The pressure is sought at which the minimum direct gap of ZnHgS2 (R3m) reaches 0.399 eV, within 0.008 eV. This is answered by calculations with PBEsol in FLEUR. Relaxation of the structures was done beforehand, with PBE. Runs are possible only at 0, 2, 4 and 6 GPa.

First, 0 GPa is tried. It gives 0.236 eV.

Too low a value was returned by the first run. That run had been made at an extreme setting. For this reason the remaining candidates all lie on one side, and 4 GPa is taken next. The result is 0.349 eV.

The target is placed at about 5.8 GPa by a straight line through the last two runs. The run at 6 GPa, the nearest setting, gives 0.395 eV.

The result is close enough to 0.399 eV, and the search is complete.